The goal is to find, among 11 crystals of space group R-3, a crystal whose band gap is 4.5 eV to within 0.2 eV. The band gap was computed with r2SCAN+rVV10 in VASP, candidate by candidate. For the geometries, I used structures that had already been relaxed with PBEsol, a different method.

The table lists the mean atomic mass of each candidate, which was known beforehand:

| candidate | mean atomic mass (u) |
|---|---|
| YAl3O6 | 27 |
| TiSnO3 | 43 |
| SICl | 65 |
| TiGeO3 | 34 |
| La2PtSnO6 | 69 |
| MnSnO3 | 44 |
| La2AlFeO6 | 46 |
| SeICl | 80 |
| ScGa3O6 | 35 |
| La2PtGeO6 | 64 |
| La2CrNiO6 | 48 |

Earlier results for crystals of space group R-3 show that a higher mean atomic mass mostly goes with a smaller band gap, so that's a useful guide for picking the next candidate. The first calculation is for La2AlFeO6. It gives 0.0 eV. That's too low, so next is a crystal with a lower mean atomic mass: YAl3O6, at 27 u. It gives 5.6 eV. Going by a straight line through the last two results, the target sits at roughly 31 u in mean atomic mass. Next is TiGeO3 (34 u), the closest match left, at 1.3 eV. After three runs, I have to report that the search came up empty. The results and the search rule both point to a mean atomic mass somewhere between 27 u and 34 u, and there's no untried candidate in that interval. YAl3O6's value of 5.6 eV was the nearest we got.